On the strain along [001] under uniaxial stress required for a given volume per atom of Ti3Ir (Pm-3n)

At what strain along [001] under uniaxial stress does the volume per atom of Ti3Ir (Pm-3n) reach 15.34 Å³, to within 0.01 Å³? This question is addressed here by calculations with MACE-MPA-0 in MACE. The set of settings at which calculations were possible is limited to -1, 0, +1 and +2 %.

A first run is made at 0 %, giving 15.37 Å³. The search has so far produced a value that is too high. As stretching a crystal usually gives it more volume, the next run is made at -1 %, which returns 15.34 Å³. This lies within the tolerance around the target of 15.34 Å³, and the search ends after two runs.